### Tuning the volume per atom of ZrTi5N6 (C2/m) through the strain along [100] under uniaxial stress

In this section I look for the strain along [100] under uniaxial stress that brings the volume per atom of ZrTi5N6 (C2/m) to 10.12 Å³, within 0.01 Å³, with calculations done in UPET 0.3.1 at the PET-OMat-S level. Only the settings -1.2, 0, +1.2 and +2.4 % were available for the runs.

The first run, at -1.2 %, gives 10.01 Å³.

Physics gives a clear hint here: stretching a crystal usually gives it more volume. With the value too low, the next setting to try was 0 %, and it produced 10.06 Å³.

A straight line through the last two runs reaches the target at about +1.4 %, so the next run was made at the nearest available setting, +1.2 %, which gives 10.12 Å³.

This meets the target of 10.12 Å³ within the tolerance, which brought the search to an end.